Sought is a crystal among 12 crystals that contain calcium whose mean nearest-neighbour distance lies within 0.0400 Å of 1.9824 Å. Calculations use PBEsol in VASP, one candidate after another.

Each candidate's mean atomic mass is listed here:

| candidate | structure | mean atomic mass (u) |
|---|---|---|
| Ca5As3H | P6_3/mcm | 47 |
| CaCuBi | Pnma | 104 |
| CaZrCd4Sb4 | P2/m | 107 |
| Ca2PdO3 | Immm | 39 |
| Ca2ScVO6 | I4/m | 27 |
| SrCa2S3 | P-3m1 | 44 |
| CsCaBr3 | P6_3/mmc | 83 |
| CaY2Te4 | P2/m | 104 |
| Ca6As2I2Br3Cl | P-4m2 | 66 |
| CaCu4As2 | R-3m | 63 |
| BaCaSi4 | P2/m | 48 |
| Ca3VAs2C | P-6m2 | 48 |

Earlier results for crystals that contain calcium show that those with a higher mean atomic mass mostly have a larger mean nearest-neighbour distance. This guides the choice of the next candidate.

The first candidate is CsCaBr3, with a mean nearest-neighbour distance of 3.0561 Å. That is too high, so a crystal with a lower mean atomic mass comes next: Ca2ScVO6, with a mean atomic mass of 27 u. It gives 1.9960 Å. Match found. The search is complete after two runs.